Density of Na2PtH6 (Fm-3m) as a function of biaxial strain in the (001) plane

Calculations with PET-OMat-S+D3(BJ) in UPET 0.3.1 were used to find the biaxial strain in the (001) plane giving Na2PtH6 (Fm-3m) a density of 4.398 g/cm³, within 0.010 g/cm³. No runs were possible between or beyond the listed settings, which were 0, +1, +2 and +3 %.

The first run, at 0 %, gave 4.535 g/cm³. The value so far was too high. Since stretching a crystal usually lowers its density, the next run used +1 %, which gave 4.478 g/cm³.

The last two runs, joined by a straight line, met the target near +2.4 %. The next run used +2 %, as near as was available, and gave 4.423 g/cm³. Still short of the target after a step in the right direction, the search continued to +3 %. It gave 4.367 g/cm³. The search ended without a match. The settings +2 % and +3 % are neighbours, and their results bracketed 4.398 g/cm³, yet both fell outside the tolerance. The nearest was +2 %, at 4.423 g/cm³. Linear interpolation between them placed the target at about +2.4 %.